### Screening films that contain nitrogen for a target ionisation energy

We search 11 films that contain nitrogen for a crystal with an ionisation energy of 3.4 eV, accepting deviations up to 0.1 eV. Each candidate is calculated separately with PBE in VASP 6.6.1. For each candidate, the mean nearest-neighbour distance is already known from previous calculations, as the table shows.

| candidate | crystal structure | film | mean nearest-neighbour distance (Å) |
|---|---|---|---|
| AlN(0001) | P6_3/mmc | 18.8 Å | 1.91 |
| ZnGeN2(11-20) | R3m | 6.4 Å | 1.86 |
| YSc2N3(010) | Immm | 4.7 Å | 2.17 |
| Sc2Al3GaN6(100) | C2/m | 13.6 Å | 2.03 |
| GaInAsN(11-20) | P3m1 | 7.6 Å | 2.10 |
| YAlGaN3(100) | P2_1 | 5.1 Å | 1.91 |
| Sc4InN5(010) | Immm | 6.8 Å | 2.22 |
| MgAl2N2(11-20) | R-3m | 6.1 Å | 1.91 |
| Al5B5As2N8(11-20) | – | 7 Å, As at the surface | 1.67 |
| Al3As2N(100) | I-4m2 | 9.4 Å | 2.17 |
| LuSc2N3(010) | Immm | 9.2 Å | 2.23 |

Since earlier results for films that contain nitrogen show a lower ionisation energy mostly accompanying a larger mean nearest-neighbour distance, this relation serves as a guide in the search.

1. As the first candidate we take Sc2Al3GaN6(100). Its ionisation energy comes out at 3.7 eV.
2. The result is above the target, so we continue with GaInAsN(11-20), a candidate with a larger mean nearest-neighbour distance (2.10 Å), and obtain 5.1 eV.
3. Contrary to the guiding rule, GaInAsN(11-20) moved the result away from the target, indicating that more than the mean nearest-neighbour distance is involved. We continue with the remaining candidates. To bring the value down toward the target, a crystal with a larger mean nearest-neighbour distance is chosen next: LuSc2N3(010), at 2.23 Å, which gives 3.4 eV.

That agrees with the target of 3.4 eV closely enough, so this is the crystal in question, and the search stops.